The biaxial strain in the (0001) plane at which the band gap of AlN (wurtzite) reaches 4.11 eV, within 0.02 eV, was determined by calculations with LDA in Elk. Structural relaxation had been carried out beforehand with r2SCAN. Calculations are restricted to the settings -0.75, 0, +0.75 and +1.5 %, and no others can be run.

A value of 3.95 eV was obtained from the first run, at +1.5 %. Since the first run already used an extreme setting and its value came out too low, the search could only continue in one direction. The next run was made at +0.75 %, which gave 4.10 eV. The target of 4.11 eV is met within the tolerance, so no further runs were needed.